The aim of this part of the work was to locate the biaxial strain in the (001) plane for which the mean nearest-neighbour distance of SnPbTeSe (P4/mmm) equals 3.1225 Å within a tolerance of 0.0060 Å. The calculations were carried out with PET-OMat-S in UPET. Since runs are possible only at -3, -2, -1 and 0 %, the answer is restricted to these values.

We began at 0 %, where the calculation yields 3.1652 Å. It is known that stretching a crystal usually moves its atoms apart. As the current result was too high, this pointed to -2 % as the next setting, and the run there gave 3.1085 Å. The results at -2 % and 0 % enclose the target, and a run at -1 %, between these two, gives 3.1402 Å. The search ended without a suitable setting. The results for the neighbouring settings -2 % and -1 % bracket the target of 3.1225 Å, but neither lies within the tolerance. The closer of the two is -2 %, at 3.1085 Å, and linear interpolation between them places the target at about -1.6 %.